We look for the strain along [110] under uniaxial stress that gives BeO (P4_2/mnm) a band gap of 9.200 eV, within 0.005 eV, using HSE06 calculations in the unnamed code. For this exercise, the available settings are limited to -2, -1, 0, +1 and +2 %.

The search begins at 0 %, which gives 9.188 eV. With the result below the target and only one run done, the direction is unclear. A run at -2 % gives 9.230 eV. A straight line through the last two runs reaches the target at about -0.6 %. The nearest available setting is -1 %, which gives 9.213 eV. Between the neighbouring settings -1 % and 0 %, the results bracket 9.200 eV, yet both miss the tolerance. Of the two, 0 % comes closest with 9.188 eV. Interpolating linearly, the target would be reached near -0.5 %.